Here we look for a crystal with a maximum atomic spin moment of 2.849 μB, within 0.080 μB, among 10 crystals of space group R-3m. One candidate at a time is calculated with PBE using VASP 6.6.1. These calculations start from structures that had already been relaxed with PBEsol.

The table below collects the density of states near the Fermi level for all candidates, known from earlier calculations.

| candidate | DOS within 0.2 eV of the Fermi level (states/eV per atom) |
|---|---|
| Fe2CoNi2 | 1.1 |
| FePt | 0.7 |
| CoNi6Pt | 1.5 |
| Ni3Pd4 | 1.6 |
| NbCrN2 | 0.5 |
| In2FeCu4Mo | 0.8 |
| CoNiW4 | 1.0 |
| Al2Co3Cu3 | 0.8 |
| Mn2PI | 0.7 |
| CrIn2FeCu4 | 0.5 |

Earlier results for crystals of space group R-3m show that those with a higher density of states near the Fermi level mostly have a smaller maximum atomic spin moment. We can use this to guide the choice. To start, we calculate CrIn2FeCu4 and obtain 3.301 μB. The value lies above the target. A crystal with a higher density of states near the Fermi level is therefore next: FePt, whose density of states near the Fermi level is 0.7 states/eV per atom. It gives 2.841 μB. This crystal matches the target, which ends the search after two runs.